Using PBE in the unnamed plane-wave code, we look for the pressure at which the shortest interatomic distance of Ca (fcc) comes to 4.01 Å, with a tolerance of 0.03 Å. For this question, the available settings are -2, -1, 0, 0.3, 0.7, 1.5, 3, 5, 7.5 and 10 GPa, and we cannot compute any values in between.

At 0 GPa, our first run yields 3.91 Å. The current value is too low, and pressure usually brings the atoms closer together. The next setting is therefore -2 GPa. It returns 4.10 Å. We fit a straight line to the last two runs and find the target at roughly -1.05 GPa. Running at -1 GPa, the nearest available setting, gives 3.99 Å. Since the value is within the tolerance, the search ends.